Si3Ge4Sn (P3m1): the biaxial strain in the (0001) plane that gives a density of 4.12 g/cm³ within 0.01 g/cm³ is sought. Each run uses PBE in GPAW 26.7.0. Runs are possible only at 0, +1.2, +2.4 and +3.6 %.

Starting at 0 %: 4.29 g/cm³. As stretching a crystal usually lowers its density, a value that is too high calls for a step toward +1.2 %. That run gives 4.20 g/cm³. Drawing a line through the last two results gives about +2.3 %. At +2.4 % the result is 4.12 g/cm³. This is within tolerance of the target, so the search ends.